This search finds the strain along a shortest lattice vector under uniaxial stress for which V2O5 (single layer) reaches an effective electron mass of 2.50 mₑ, with a tolerance of 0.02 mₑ. Runs use PBE in Quantum ESPRESSO. Permitted settings for the runs are -1.2, 0, +1.2 and +2.4 %. Intermediate values are not available.

The first run, at 0 %, gives 2.34 mₑ. This is too low, and one run does not show which direction raises it. A second run at +1.2 % gives 2.22 mₑ.

The last two runs, joined by a straight line, meet the target at roughly −1.6 %. The next run is at −1.2 %: 2.50 mₑ. The result lies within the tolerance, and no further runs are needed.